At what pressure does the volume per atom of Hf4CN3 (I4/mmm) come to 11.1 Å³, give or take 0.1 Å³? This search answers the question with r2SCAN calculations run in VASP 6.6.1. Runs are available at 0, 4, 8, 12 and 16 GPa and at no other settings.

A first calculation at 0 GPa returns 11.7 Å³. The value obtained so far is too high. Since pressure lowers the volume per atom, the next run uses 8 GPa, which gives 11.4 Å³. At 16 GPa, the available setting closest to the linear estimate of 16.0 GPa from the last two runs, the result is 11.1 Å³. With this result inside the tolerance, we stop after three runs.